Setting the maximum zone-centre phonon frequency without LO shift of Sn4TeS7 (P3m1) by varying the biaxial strain in the (0001) plane

The aim here is to find the biaxial strain in the (0001) plane at which the maximum zone-centre phonon frequency without LO shift of Sn4TeS7 (P3m1) comes to 305 cm⁻¹, within 2 cm⁻¹. Each step is an rVV10 calculation run in the unnamed code. Calculations are available only at -1.5, 0, +1.5 and +3 %, so the answer has to be one of these settings.

We begin at 0 % and obtain 296 cm⁻¹. Too low so far. Since one run alone does not show which way to go, a second one follows at +3 %, yielding 275 cm⁻¹. A linear estimate based on the last two results gives about −1.3 %. The closest setting available is −1.5 %, and there the result is 306 cm⁻¹. Since this is within the tolerance of the target value, the search is complete after three runs.